Task: which of 14 crystals that contain tungsten has a formation energy of -1.3172 eV/atom, within 0.1000 eV/atom? We calculate the formation energy with vdW-DF-C09 in SIESTA 5.4.2, one candidate at a time. Here is the mean nearest-neighbour distance for each candidate, taken from earlier calculations.

<table>
<tr><th>candidate</th><th>structure</th><th>mean nearest-neighbour distance (Å)</th></tr>
<tr><td>WMoTeS3</td><td>P2_1/m</td><td>2.4631</td></tr>
<tr><td>RuW</td><td>WC type</td><td>2.7312</td></tr>
<tr><td>ZrWSe4</td><td>P3m1</td><td>2.6211</td></tr>
<tr><td>WMo3S8</td><td>Pmm2</td><td>2.4087</td></tr>
<tr><td>Sr2MgWO6</td><td>I4/m</td><td>2.0743</td></tr>
<tr><td>TiWO4</td><td>P-6m2</td><td>2.0173</td></tr>
<tr><td>VWTe2SeS</td><td>P3m1</td><td>2.5519</td></tr>
<tr><td>VWO4</td><td>P-6m2</td><td>1.9932</td></tr>
<tr><td>SrCa3Zn2W2O12</td><td>P1</td><td>2.0271</td></tr>
<tr><td>WO3</td><td>P6/mmm</td><td>1.9085</td></tr>
<tr><td>VWTe2Se2</td><td>P-6m2</td><td>2.6234</td></tr>
<tr><td>W2SeS3</td><td>P3m1</td><td>2.4516</td></tr>
<tr><td>TiWN</td><td>Cm</td><td>2.0704</td></tr>
<tr><td>AlWN2</td><td>P-3m1</td><td>2.0678</td></tr>
</table>

Among crystals that contain tungsten, the formation energy is mostly higher where the mean nearest-neighbour distance is larger. This is known from earlier results. We choose candidates with it in mind. Candidate 1 is RuW. We get a formation energy of 0.0941 eV/atom. The result is too high. Next comes a crystal with a smaller mean nearest-neighbour distance. We take WMo3S8 (2.4087 Å) and get -1.2481 eV/atom. This is the crystal we were looking for.